Matching a set maximum zone-centre phonon frequency without LO shift within a group of crystals that contain antimony

The search looks among 10 crystals that contain antimony for one with a maximum zone-centre phonon frequency without LO shift of 373.02 cm⁻¹, within 7.00 cm⁻¹. Each candidate is calculated in turn with PBEsol in VASP. The table lists the candidates with their volume per atom. The values come from earlier calculations.

```
candidate,structure,volume per atom (Å³)
Ga6SbAsP4,Cm,21.7
In2Ni3Sb,P6/mmm,16.8
NiSbS,P2_13,16.7
In2SbAs,R3m,31.4
K2BiSbS4,C2/m,26.0
B6Sb,R-3m,10.2
NaCaSb,P4/nmm,33.9
InAuSb,P4/nmm,24.5
AlIn2SbAs2,Cm,28.3
GaSb2AsP2,I-4m2,25.5
```

The search was guided by earlier results for crystals that contain antimony. In these, the maximum zone-centre phonon frequency without LO shift is mostly lower where the volume per atom is larger.

First, NaCaSb is tried. It gives a maximum zone-centre phonon frequency without LO shift of 212.57 cm⁻¹. This falls short of the target. AlIn2SbAs2 is chosen next, since its volume per atom of 28.3 Å³ is smaller. The result is 337.24 cm⁻¹. From the last two results, a linear estimate gives a volume per atom of about 26.7 Å³. The next candidate is K2BiSbS4, with 26.0 Å³. It gives 253.01 cm⁻¹. The value for K2BiSbS4 moved away from the target, against expectation. The volume per atom is therefore not the whole story. The search goes on. A smaller volume per atom is sought because the last value is too low. The candidate Ga6SbAsP4 (21.7 Å³) is taken and gives 371.12 cm⁻¹. The crystal meets the condition. The search took four runs.